**Setting the band gap of MgAl2O4 (spinel) through the choice of strain along [110] under uniaxial stress**

At which strain along [110] under uniaxial stress does the band gap of MgAl2O4 (spinel) come to 8.278 eV, within 0.020 eV? This is determined with mTASK in VASP. All crystal structures were relaxed beforehand with r2SCAN. The accessible settings are limited to -1, 0, +1 and +2 %.

At 0 %, the first run yields 8.309 eV. This is too high, and one run does not show which way to go, so a second run is made at +2 %. It gives 8.137 eV. The results at 0 % and +2 % bracket the target. A run at +1 %, between the two, gives 8.224 eV. No setting meets the tolerance. The target 8.278 eV lies between the results for the neighbouring settings 0 % and +1 %, and neither is close enough. The closest is 0 %, with 8.309 eV. Linear interpolation reaches the target at about +0.4 %.

The following table collects all runs from the preceding description, in the order in which they were made.

```
strain (%)	band gap (eV)
0	8.309
2	8.137
1	8.224
```